Screening crystals that contain copper for a wanted minimum direct gap

Out of 11 crystals that contain copper, we want the one with a minimum direct gap of 2.450 eV within 0.100 eV. The minimum direct gap comes from HSE06 calculations in VASP, done candidate by candidate. Keep in mind that the geometries were taken from an r2SCAN relaxation done beforehand. For every candidate we already know the mean atomic mass. It is listed below.

```
candidate	mean atomic mass (u)
LaScCu2Te2O2 (P4mm)	74.77
YCuO2 (P6_3/mmc)	46.11
ZnCu2GeSe4 (I-42m)	72.62
Cu2HgSiS4 (Pmn2_1)	60.50
Sr2Cu2SeSF2 (P4mm)	56.42
Ga2CuSbS2 (I-4m2)	64.81
CuAuRe2O8 (I-4)	63.41
CdCu2GeSe4 (I-42m)	78.50
CuCNO (P6_3mc)	26.39
Sc4Cu4Se7S (Imm2)	63.68
NbCuSe3 (C2/m)	78.67
```

Earlier results tell us that for crystals that contain copper, the minimum direct gap is mostly smaller when the mean atomic mass is higher. That guides the choice here.

First up is LaScCu2Te2O2, with a result of 1.923 eV. The result is below the target. We move to a lower mean atomic mass and pick Sc4Cu4Se7S (63.68 u), which gives 2.443 eV. Sc4Cu4Se7S gives 2.443 eV, within tolerance. We needed two runs to find it.